# Which of the films that contain tin has the wanted ionisation energy?

Among 12 films that contain tin, we look for one with an ionisation energy of 4.6 eV, within 0.1 eV. The ionisation energy is calculated with r2SCAN using VASP, for one candidate after another. Before these calculations, the structures had been relaxed with another method, PBE. The following table shows the band gap of the candidates, as found in earlier calculations.

```
candidate	crystal structure	film	band gap (eV)
HfSn3O8(010)	Cmmm	10.3 Å	1.57
Ge2SnTe3(010)	Cm	8.6 Å	0.79
SnSe2(001)	Fd-3m	8.3 Å	0.58
SnPb4Se5(11-20)	R-3m	4.4 Å	1.63
SnPbSe2(100)	P4/nmm	6.5 Å	0.63
SnSe(001)	rock salt	6.0 Å	0.98
GeSnO4(100)	Pmn2_1	9.3 Å	0.78
Si5SnC2(010)	Cm	3.6 Å	1.03
Zr2SiSnO8(100)	I-4m2	10.2 Å	3.07
Si2Sn(010)	Imm2	18.6 Å, H-capped	0.69
Ge2SnTeSe2(11-20)	P3m1	4.2 Å	1.23
Rb2SnF6(11-20)	P-3m1	9.3 Å	5.74
```

Among films that contain tin, earlier results show a general pattern: where the band gap is larger, the ionisation energy is mostly higher as well. This helps guide the search.

For the first candidate, SnPb4Se5(11-20), the ionisation energy is 4.9 eV. This is above the target. A smaller band gap should help. Ge2SnTeSe2(11-20) has a band gap of 1.23 eV, and its result is 5.1 eV. Contrary to the rule of thumb, Ge2SnTeSe2(11-20) takes us further from the target. This shows that the band gap is not the only thing that matters, and we go on. A crystal with a smaller band gap was needed after this high value, and Si2Sn(010), at 0.69 eV, was calculated, giving 4.6 eV. That is close enough to 4.6 eV, and the search ends with this crystal.